# Strain along [100] under uniaxial stress as a control on the mean nearest-neighbour distance of Al2In2S5O (C2)

We ask at which strain along [100] under uniaxial stress the mean nearest-neighbour distance of Al2In2S5O (C2) reaches 2.2548 Å, within 0.0005 Å, and answer this with r2SCAN calculations in the unnamed plane-wave code. No settings other than -2, -1, 0, +1 and +2 % were considered in the runs.

Starting at -1 %, the result is 2.2527 Å. The current value is too low, and the physics offers a clear guide here: stretching a crystal usually moves its atoms apart. Following this, the search turns to 0 %, where the value is 2.2551 Å. The run at 0 % gives 2.2551 Å, which meets the target of 2.2548 Å. In total, two runs were needed. Between the calculated points, exactly 2.2548 Å corresponds to roughly -0.13 %.